Out of 13 crystals that contain nitrogen, we wanted the one whose density of states near the Fermi level is 0.21 states/eV per atom, give or take 0.02 states/eV per atom. Each candidate was calculated in turn with PBE+D3(BJ), using GPAW 26.7.0.

For each candidate, the mean atomic mass is already known, as listed below.

| candidate | structure | mean atomic mass (u) |
|---|---|---|
| NbBrN | P3m1 | 62.3 |
| VWSe2N2 | P4/mmm | 70.1 |
| MgSe3N | R-3 | 55.0 |
| HgSiN2 | P-6m2 | 64.2 |
| Al4As2PN | Pmm2 | 37.8 |
| Li2PbSbN | P4/mmm | 71.4 |
| NbWI2N2 | Cm | 93.1 |
| ScB3N4 | Pmm2 | 16.7 |
| B3SbN4 | Imm2 | 26.3 |
| Li2PbPN | P4/mmm | 53.2 |
| Mo2N | R-3m | 68.6 |
| AlBSbN | Pmm2 | 43.4 |
| Ca2N | R-3m | 31.4 |

For crystals that contain nitrogen, earlier results suggest a trend: the mean atomic mass and the density of states near the Fermi level tend to rise together, so those with a higher mean atomic mass mostly have a higher density of states near the Fermi level. This guides which one to pick.

The first candidate is Li2PbSbN, and its density of states near the Fermi level comes out at 0.58 states/eV per atom.

Too high, so the next choice is a crystal whose mean atomic mass is lower. That is Al4As2PN, at 37.8 u, and it comes out at 0.20 states/eV per atom.

That is close enough to 0.21 states/eV per atom, so the search stops with this crystal.